## Thickness of a film with (10-10) faces required for a target ionisation energy in GaSb (wurtzite)

For GaSb (wurtzite), the thickness of a film with (10-10) faces giving an ionisation energy of 4.543 eV, within 0.030 eV, is located through PBEsol calculations in VASP. Calculations can be set up at 3.7, 7.5, 11.2 and 14.9 Å and at no other settings.

A first calculation at 11.2 Å yields 4.481 eV.

The first value was too low. A run at 7.5 Å, made to find the direction, gives 4.556 eV.

The result lies within the tolerance, and no further runs are needed.